The task is to find the biaxial strain in the (0001) plane at which the in-plane stress of Al2PN (P3m1) reaches −0.94 GPa, within 0.20 GPa. This is determined by calculations with SevenNet-l3i5 in SevenNet. Runs are limited to -1, -0.5, +0.5 and +1 %.

The search starts at +1 %, with a result of 1.90 GPa.

So far the value is too high. It is known that more stretching needs more tensile stress. The next setting is therefore −0.5 %, which gives −1.05 GPa. This is within the tolerance, and the search ends.